The runs below seek the biaxial strain in the (0001) plane at which SnS2 (CdI2 type) has a phonon-limited hole mobility at 300 K normal to the strained plane of 21.79 cm²/(V s), within 2.00 cm²/(V s). All of them were carried out with PBE+D3(BJ) in Quantum ESPRESSO. Mobilities combine HSE06 bands (VASP) with GGA electron–phonon couplings (Quantum ESPRESSO). Runs can be carried out at -2, -1, 0, +1 and +2 % and at no other settings.

The initial run is made at 0 % and gives 35.87 cm²/(V s).

Being too high, this first value calls for a second run to find the direction. At −1 % the result is 21.62 cm²/(V s). As this lies within the tolerance of the target, the search ended at this point.